This section asks which thickness of a hydrogen-capped film with (001) faces gives Si (diamond) a minimum direct gap of 2.431 eV, within 0.060 eV. Each run is an HSE06@PBE calculation in GPAW. Before these calculations, all structures were relaxed with r2SCAN. We can run calculations at 4.1, 5.4, 6.8 and 8.2 Å, and at no other settings.

We start at 5.4 Å, which gives 2.745 eV.

Since the result is too high and the direction is not yet known, a second run at 6.8 Å is needed. It yields 2.412 eV.

With the result inside the tolerance around the target of 2.431 eV, the search is complete.